**The strain along [001] under uniaxial stress that gives Ag3Au (Cmmm) a chosen volume per atom**

At which strain along [001] under uniaxial stress does the volume per atom of Ag3Au (Cmmm) reach 17.72 Å³? A deviation of 0.01 Å³ is allowed. The runs use PBE in SIESTA. The settings at which a calculation may be performed are restricted to -1.5, 0, +1.5 and +3 %.

Start at +1.5 %. The result is 17.79 Å³. So far the result was too high. It is known that stretching a crystal usually gives it more volume. That pointed to -1.5 % as the next setting. The run gave 17.62 Å³. The last two runs give a straight line. That line hits the target at roughly +0.3 %. So the next run is at 0 %. It yields 17.72 Å³. The target is 17.72 Å³, and this is within the tolerance. We stop here.